The aim here is to find the biaxial strain in the (0001) plane at which TiSe2 (CdI2 type) has an in-plane stress of -1.64 GPa, to within 0.30 GPa. The runs were done with r2SCAN+D3(BJ) in VASP. Bear in mind that we can only look at -2, -1, +1 and +2 %, since those are the settings for which runs can be done here.

A first calculation at +2 % yields 2.54 GPa.

The value so far is too high. Since more stretching needs more tensile stress, the next setting to try is -1 %, which gives -1.55 GPa. That is close enough to the target of -1.64 GPa, and the search ends.